At which biaxial strain in the (001) plane does the in-plane stress of Fe2CoNi (P4/mmm) come to 1.57 GPa, within a tolerance of 0.10 GPa? This is established through calculations with MACE-MPA-0 using MACE. The set of permitted settings comprises -1, -0.5, +0.5 and +1 % and nothing beyond these.

An initial calculation at +0.5 % yields 0.72 GPa.

The result so far is too low. The relation that more stretching needs more tensile stress determines the side on which the search continues, and the calculation at +1 % yields 1.53 GPa. The result is therefore close enough to the target of 1.57 GPa, and the search ends after two runs.